Search for the biaxial strain in the (001) plane that brings the minimum direct gap of CsCaF3 (cubic perovskite) to 7.322 eV, within 0.020 eV, using LDA calculations in CP2K. Only -2, -1, 0, +1 and +2 % can be run, and nothing else is available.

Run 1, at 0 %, gives 7.246 eV. That is below the target. With only one point the direction is unclear, so a second run at −1 %, giving 7.334 eV. This is close enough to 7.322 eV, so the search ends here, after two runs.